**Computational screening of films with (100) faces by ionisation energy**

Which of 11 films with (100) faces has an ionisation energy of 4.40 eV, within 0.20 eV? We calculate ionisation energy for one candidate at a time, at the rSCAN level with VASP. All structures had previously been relaxed at the PBEsol level. The table below lists the band gap of each candidate, known from earlier calculations.

```
candidate      crystal structure                     film  band gap (eV)
Si5Sn(100)                 I-4m2          7.9 Å, H-capped           1.04
TiO2(100)               P4_2/mnm                    6.9 Å           2.49
GeO2(100)                 rutile                   11.1 Å           2.69
Al4GaAs5(100)               Imm2                    8.0 Å           1.43
HfWO4(100)                  P2_1                    9.8 Å           0.44
ZrSe2(100)                Pca2_1                   13.3 Å           1.03
HfTiO4(100)                 C2/m                   15.1 Å           2.55
Al2AsP(100)               Pmn2_1                    9.9 Å           1.17
SnO2(100)               P4_2/mnm                   11.9 Å           1.93
CaHgF4(100)                 Cmmm                   10.9 Å           2.29
Ga2O3(100)                     –  12 Å, Ga at the surface           2.87
```

Guided by earlier results for films with (100) faces, in which a larger band gap mostly accompanies a higher ionisation energy, the search picks candidates accordingly. Starting with Si5Sn(100) yields 4.67 eV. A smaller band gap is needed, and ZrSe2(100) (1.03 eV) is calculated next, returning 4.28 eV. The result matches the target of 4.40 eV, so this crystal is the one sought.